The task is to find the biaxial strain in the (001) plane that gives BaSn2PbO6 (I-42m) a minimum direct gap of 0.96 eV within 0.04 eV. Each run is a PBE calculation in VASP. Calculations can only be done at -3, -1.5, 0, +1.5 and +3 %.

A first calculation at 0 % returns 1.34 eV.

The result lies above the target, so a second point is needed to find the direction. At −3 % the value is 1.83 eV.

The straight line through the two most recent points crosses the target at about +2.3 %. Running at +3 %, the nearest option, gives 0.94 eV.

This is close enough to 0.96 eV, and the search ends after three runs.